Which of 11 films that contain gallium has an ionisation energy of 5.410 eV, to within 0.040 eV? We calculate the ionisation energy for one candidate at a time, using AM05 in SIESTA 5.4.2. Note for beginners: the structures were not relaxed with the same method. That step was done beforehand with PBE.

Earlier calculations provide the following values of the band gap for the candidates.

| candidate | crystal structure | film | band gap (eV) |
|---|---|---|---|
| GaSe(11-20) | NiAs type | 7.7 Å | 0.8 |
| AlGaIn2N4(010) | Cm | 6.7 Å | 1.1 |
| GaAl3N4(010) | Cm | 7.9 Å | 2.5 |
| Ga2InSbAs2(11-20) | P3m1 | 10.7 Å | 0.8 |
| AlGa4As5(010) | Cm | 6.1 Å | 0.4 |
| Ga5SbAs4(11-20) | R3m | 6.2 Å | 0.3 |
| Ga2S3(010) | Cc | 9.8 Å | 1.9 |
| Al2GaInN4(11-20) | P3m1 | 6.5 Å | 1.4 |
| Ga3AlAs4(010) | Cm | 4.1 Å | 1.8 |
| Ga2BiP(11-20) | R3m | 4.2 Å | 1.4 |
| Al2Ga3Sb5(11-20) | R3m | 8.8 Å | 0.8 |

Earlier results for films that contain gallium show that those with a larger band gap mostly have a higher ionisation energy. We use this to guide our choice. The search starts with Ga2InSbAs2(11-20), for which we obtain 4.680 eV. That is too low, so we pick a crystal with a larger band gap: Ga2S3(010), whose band gap is 1.9 eV. It gives 5.935 eV. Since the value is too high, we look for a smaller band gap. AlGaIn2N4(010) has 1.1 eV, and its result is 5.338 eV. Too low. Following the rule of thumb, we move to a larger band gap and try Al2GaInN4(11-20) (1.4 eV), which gives 5.410 eV. The result is near enough to 5.410 eV, and this crystal is the one we wanted.